Screening of crystals that contain strontium for a target volume per atom

A search is made among 15 crystals that contain strontium for a volume per atom of 12.7 Å³, within 0.5 Å³. One candidate at a time is calculated, with PET-OMat-S in UPET 0.3.1.

The candidates, with their known mean atomic mass:

| candidate | mean atomic mass (u) |
|---|---|
| SrMnP2 (P4/nmm) | 51.1 |
| BaSrMn2O6 (P-6m2) | 43.1 |
| Sr2MnCrO6 (P4/mmm) | 37.8 |
| Sr2FeMoO6 (Fm-3m) | 42.3 |
| Sr2TaAlO6 (Fm-3m) | 47.9 |
| BaSrCd4Si4 (Cm) | 78.7 |
| SrLaTlWO6 (F-43m) | 71.1 |
| Sr2TaSnO6 (P4/mmm) | 57.1 |
| SrHfAl2O6 (Imm2) | 41.6 |
| SrCu4As2 (R-3m) | 70.2 |
| CsSrH3 (cubic perovskite) | 44.7 |
| Sr2CdWO6 (Fm-3m) | 56.7 |
| SrGeO3 (cubic perovskite) | 41.6 |
| CsSrI3 (cubic perovskite) | 120.2 |
| SrCu5 (P6/mmm) | 67.6 |

Among crystals that contain strontium, a higher mean atomic mass has mostly gone with a larger volume per atom in earlier results. The choice is guided by this.

The search starts with SrGeO3, for which a volume per atom of 11.5 Å³ is obtained. Too low. Next comes CsSrH3, whose mean atomic mass is higher (44.7 u). Result: 23.3 Å³. The value lies above the target. A lower mean atomic mass is therefore sought, and Sr2FeMoO6, at 42.3 u, gives 12.8 Å³. This crystal matches the target, so the search is stopped. Total: three runs.